### Target band gap in crystals of space group P2_1/m that contain sulfur

We search 8 crystals of space group P2_1/m that contain sulfur for a band gap of 2.774 eV, within 0.100 eV. One candidate is calculated at a time, with HSE06@PBE in GPAW. The structures used here come from an earlier relaxation with r2SCAN.

The mean atomic mass is already known for each candidate:

| candidate | mean atomic mass (u) |
|---|---|
| PbSO3 | 57.5 |
| SnSO3 | 39.8 |
| BaCSNCl | 46.2 |
| Rb2Li2SeS | 49.3 |
| CsLuSeS | 104.7 |
| SrSO3 | 33.5 |
| Ba2GeSe2S2 | 81.3 |
| KLaSiS4 | 47.8 |

Earlier results for crystals of space group P2_1/m that contain sulfur show that those with a higher mean atomic mass mostly have a smaller band gap. This guides the choice.

1. First we calculate KLaSiS4. The band gap is 3.796 eV.
2. This is too high. So a crystal with a higher mean atomic mass is next: Ba2GeSe2S2, with 81.3 u. It gives 2.713 eV.

This is the crystal the search looked for.